### Selection from crystals of space group Imm2 for a given volume per atom

Which of 13 crystals of space group Imm2 has a volume per atom of 10.77 Å³, within 0.90 Å³? Volume per atom is calculated one candidate at a time with r2SCAN in VASP. Known mean atomic mass of the candidates:

```
candidate,mean atomic mass (u)
Ta2Mo2Si7Ge,69
AlIn2SbN2,68
AlIn2N3,50
Zn2Hg3Te5,137
Cu2SiTe3,90
SrCaNb2O6,41
Ge9Pb,86
W5MoN6,92
GeSn2Pb7,176
Zn2CdS3,57
ZnCdHgTe3,127
GaB2N3,22
ScGa2InO6,40
```

Among crystals of space group Imm2, a higher mean atomic mass has mostly gone with a larger volume per atom in earlier results. The choice follows this.

1. First candidate: Ta2Mo2Si7Ge, volume per atom 14.16 Å³.
2. The result is too high, so Zn2CdS3 follows, its mean atomic mass lower at 57 u. Result 21.33 Å³.
3. The result for Zn2CdS3 goes the wrong way. Mean atomic mass does not decide everything. Search goes on. To bring the result down, GaB2N3 was tried, having a lower mean atomic mass of 22 u. It gives 7.46 Å³.
4. The last two results, joined by a straight line, reach the target at a mean atomic mass of approximately 30 u. The next candidate is therefore ScGa2InO6 (40 u), giving 11.36 Å³.

It is within tolerance, so this is the crystal sought.